This entry seeks the strain along [001] under uniaxial stress at which Al4SbAs3 (P-43m) has a density of 3.73 g/cm³. A deviation of 0.01 g/cm³ is accepted. The runs use PBE in GPAW 26.7.0. Runs are available only at the following settings: -3, -1.5, 0, +1.5 and +3 %.

Starting at −1.5 % gives a value of 3.77 g/cm³.
The result up to now is too high. The relevant fact is that stretching a crystal usually lowers its density. This points toward 0 %. At 0 % the value is 3.75 g/cm³.
Drawing a straight line through the last two results gives about +1.5 %. The closest setting available is +1.5 %. It yields 3.73 g/cm³.
This value counts as a match for the target of 3.73 g/cm³. The search ends here.